I want the pressure at which TiVSi2 (Cmmm) has a lattice parameter c of 7.4173 Å, to within 0.0050 Å. The runs are PBE calculations in SIESTA. I can only run the calculations at 0, 4, 8 and 12 GPa.

At 0 GPa the first run gives 7.4893 Å. The value so far is too high. Since pressure usually shortens the lattice parameters, I moved to 4 GPa, which gives 7.4490 Å. Taking the last two points as a straight line puts the target at roughly 7.1 GPa, so I go to 8 GPa, the nearest setting. It gives 7.4195 Å. Close enough to 7.4173 Å. I stop the search after three runs.